We look among 15 crystals that contain tin for one with a minimum direct gap of 1.974 eV, within 0.100 eV. The minimum direct gap is calculated with r2SCAN in VASP, one candidate after another.

As a starting point, earlier calculations supply the volume per atom of each candidate, summarised below.

| candidate | structure | volume per atom (Å³) |
|---|---|---|
| SrSnS3 | P6_3mc | 26.0 |
| Li2MgSnS4 | Pc | 22.2 |
| Sn2AsP | R3m | 33.1 |
| BaSnO3 | R-3 | 16.2 |
| SnPbTeS | R3m | 29.4 |
| Cs2SnPbF6 | P4/mmm | 21.9 |
| Hf2SnPb3O9 | Amm2 | 14.1 |
| SrHfSnPbO6 | Pmmm | 13.7 |
| HfSnO4 | I4_1/a | 11.2 |
| SiGe4Sn | P2_1 | 24.0 |
| SnO2 | P4_2/nmc | 11.4 |
| ZrTiSn2O6 | Pmm2 | 13.8 |
| HfSnS4 | Imma | 23.4 |
| SiGeSnS6 | Cc | 24.6 |
| Ga2SnTe | I-42d | 29.9 |

To guide the choice, we rely on earlier results for crystals that contain tin: in these, a larger volume per atom is mostly found together with a smaller minimum direct gap.

We begin with Hf2SnPb3O9, whose minimum direct gap comes out at 3.376 eV. Too high. Following the rule of thumb, we move to a larger volume per atom and calculate Li2MgSnS4 (22.2 Å³), which gives 3.085 eV. To bring the value down, the next candidate is Ga2SnTe, with a larger volume per atom, namely 29.9 Å³. Its result is 0.269 eV. A linear estimate based on the last two points places the target at a volume per atom of roughly 25.2 Å³. We therefore calculate SiGeSnS6, whose volume per atom of 24.6 Å³ is closest, and obtain 2.323 eV. Drawing a straight line through the last two results, we expect the target near a volume per atom of 25.5 Å³. The closest remaining candidate is SrSnS3 (26.0 Å³), which yields 0.585 eV. At this point the search has come up empty. Read through the rule that steered the search, the results so far suggest that the crystal we want should have a volume per atom between 24.6 Å³ and 26.0 Å³. None of the candidates we have not yet tried has a value in that window. Of all the crystals computed, SiGeSnS6 came closest, at 2.323 eV.